For SiGe3S8 (C2), we search for the share of Ge replaced by Sn that yields a lattice parameter c of 8.4514 Å, allowing a deviation of 0.0200 Å. Each trial is a calculation with PET-OMat-S in UPET 0.3.1. In answering it, we can draw only on calculations at 0, 33.3, 66.7 and 100 %, the settings at which runs are possible.

Starting at 0 %, we obtain 8.2460 Å.

With the first setting at the end of the range giving a value that is too low, there is only one direction left in which to look. The search therefore continues with 66.7 %, which yields 8.5673 Å.

Drawing a straight line through the two latest results, we expect the target near 43 %. We therefore run at 33.3 %, the closest setting available, and obtain 8.4588 Å.

This meets the target of 8.4514 Å within the tolerance, and so the search is finished.

All of the calculations mentioned above appear in the table below, listed in the order in which they were run.

| share replaced (%) | c (Å) |
|---|---|
| 0 | 8.2460 |
| 66.7 | 8.5673 |
| 33.3 | 8.4588 |